This search asks which thickness of a film with (110) faces gives HgPd (P4/mmm) a mean nearest-neighbour distance of 2.758 Å, to within 0.001 Å. Each step is an LDA calculation in Quantum ESPRESSO 7.5. Only the settings 6.3, 8.5, 10.6 and 12.7 Å are available for calculation.

Starting at 10.6 Å, we get 2.766 Å. This exceeds the target. A second setting, 12.7 Å, tells us more: it gives 2.770 Å. Since the step worsened the result, the next run lies on the opposite side, at 8.5 Å. It gives 2.758 Å. This result lies close enough to the target of 2.758 Å, and the search ends after three runs.